MgTiO3 (C2/m) and biaxial strain in the (001) plane: a step-by-step search for a wanted density

In this example we want to find the biaxial strain in the (001) plane at which the density of MgTiO3 (C2/m) comes to 3.739 g/cm³, within 0.006 g/cm³. We answer this with calculations using r2SCAN in VASP. Only 0, +1, +2 and +3 % are available as settings for the runs, and any answer must be chosen from among them.

We begin with a first run at 0 %, which gives 3.824 g/cm³. Since the result so far is too high and since stretching a crystal usually lowers its density, the sensible next step is +1 %. Running it gives 3.781 g/cm³. A straight line through the last two runs reaches the target at about +2.0 %. The nearest setting available is +2 %, and it gives 3.738 g/cm³. The run at +2 % gives 3.738 g/cm³, which meets the target, and the search ends here after three runs.